The question is which of 14 films that contain aluminium reaches an electron affinity of 3.53 eV within 0.09 eV. Calculations with RPBE in SIESTA 5.4.2 address one candidate at a time. The crystal structures were relaxed beforehand with PBE. The band gap of each candidate is known from earlier calculations:

| candidate | crystal structure | film | band gap (eV) |
|---|---|---|---|
| AlCuSe2(110) | I-42d | 8.0 Å | 1.481 |
| Al5As4P(100) | Imm2 | 8.0 Å | 1.301 |
| ScAlO3(001) | C2/m | 6.4 Å | 3.889 |
| ScAl3Ga2N6(010) | C2/m | 8.9 Å | 0.294 |
| Sc2AlN3(001) | I4/mmm | 19.6 Å | 0.200 |
| AlB2P3(11-20) | P3m1 | 3.4 Å | 1.534 |
| Al4GaAs5(100) | Imm2 | 6.1 Å | 0.364 |
| AlGaPN(11-20) | P3m1 | 10.6 Å | 0.522 |
| AlGa4P5(100) | I-4m2 | 7.8 Å | 1.381 |
| YAlO3(11-20) | R-3c | 5.3 Å | 4.119 |
| AlIn4As5(11-20) | R3m | 8.6 Å | 1.151 |
| GaAlP2(11-20) | R3m | 3.9 Å | 2.172 |
| AlAs(11-20) | wurtzite | 12.1 Å | 1.666 |
| AlGaS3(100) | C2/m | 15.1 Å | 1.648 |

The choice relies on earlier results for films that contain aluminium: where the band gap is larger, the electron affinity is mostly smaller.

1. The search begins with AlGa4P5(100), which gives 3.86 eV.
2. A candidate with a larger band gap should bring the value down. The next one is AlAs(11-20), whose band gap is 1.666 eV, and it gives 3.56 eV.

With a target of 3.53 eV, this crystal meets the criterion, and no further crystals are needed.